Adjustment of the density of ZnHgS2 (P6_3mc) through the pressure

Calculations with Stillinger-Weber, performed in LAMMPS, are used to find the pressure that brings the density of ZnHgS2 (P6_3mc) to 6.385 g/cm³ within 0.020 g/cm³. Runs are possible at 0, 1.5, 3 and 4.5 GPa only, and no other settings were considered.

Starting at 0 GPa, the calculation yields 6.141 g/cm³. It is known that pressure raises the density. With the value so far too low, 1.5 GPa was therefore calculated next, giving 6.244 g/cm³. A straight line through the last two results reaches the target at about 3.6 GPa. The nearest available setting, 3 GPa, gives 6.342 g/cm³. Since the last step was in the right direction but insufficient, the setting is moved on to 4.5 GPa, giving 6.437 g/cm³. No setting was found within the tolerance. The target, 6.385 g/cm³, falls between the values for the neighbouring settings 3 GPa and 4.5 GPa, of which 3 GPa comes closest with 6.342 g/cm³. A straight line between them gives the target at approximately 3.7 GPa.